**Search for a given band gap among crystals of four elements**

Which of 11 crystals of four elements has a band gap of 1.666 eV, within a tolerance of 0.080 eV? To answer this, the band gap is computed for each candidate in turn with B3LYP in VASP 6.6.1. Prior to these calculations, the structures were relaxed with LDA.

The mean atomic mass of each candidate is already known and is listed in the following table.

| candidate | structure | mean atomic mass (u) |
|---|---|---|
| AlGaInN3 | P2_1 | 42.3 |
| Mg2CdHg2Te5 | I-4m2 | 120.0 |
| Hf2SiGeO8 | C2/m | 48.8 |
| Ba2ZrTiO6 | P4/mmm | 51.0 |
| Mg3Cd4HgSe8 | Pm | 84.7 |
| Ba2CuBrO2 | R-3m | 75.0 |
| Hf2TeSO2 | P2_1 | 91.4 |
| SiGeSn2O8 | Immm | 38.8 |
| ScAl2GaO6 | R3 | 26.5 |
| Be2Cd2SeS3 | Pmm2 | 52.2 |
| BaSrTi2O6 | Fm-3m | 41.7 |

Among crystals of four elements, previous calculations indicate that a higher mean atomic mass generally accompanies a smaller band gap. The search is directed accordingly.

Starting with BaSrTi2O6, the calculated band gap amounts to 3.640 eV. Since the value exceeds the target, the search turns to a crystal with a higher mean atomic mass, namely Mg3Cd4HgSe8 (84.7 u). The result is 2.252 eV. As the result is too high, Hf2TeSO2 is chosen next, its mean atomic mass of 91.4 u being higher. It produces 3.160 eV. The result for Hf2TeSO2 moved away from the target, contrary to the rule of thumb, which shows that the mean atomic mass does not determine the outcome alone. The search continues nonetheless. Since the value exceeds the target, the search turns to a crystal with a higher mean atomic mass, namely Mg2CdHg2Te5 (120.0 u). The result is 1.640 eV. With this value the search is complete, as this crystal meets the requirement.